Biaxial strain in the (001) plane required for a target volume per atom in Ti4Nb2C3N3 (Pm)

The biaxial strain in the (001) plane at which the volume per atom of Ti4Nb2C3N3 (Pm) reaches 10.25 Å³, within 0.02 Å³, is sought by calculations with r2SCAN in VASP. The available settings are limited to -0.8, 0, +0.8 and +1.6 %.

A value of 10.37 Å³ results from the initial run at +0.8 %.
Because stretching a crystal usually gives it more volume, and the value so far is too high, the search was moved to -0.8 %. A value of 10.15 Å³ was found.
The last two runs, joined by a straight line, point to about -0.07 %. The nearest setting that can be used is 0 %, where 10.26 Å³ is found.
With this, 10.25 Å³ is reached within the tolerance, and no further setting is tried.

A complete list of the runs, in the order in which they were carried out, is given below.

| strain (%) | volume per atom (Å³) |
|---|---|
| 0.8 | 10.37 |
| -0.8 | 10.15 |
| 0 | 10.26 |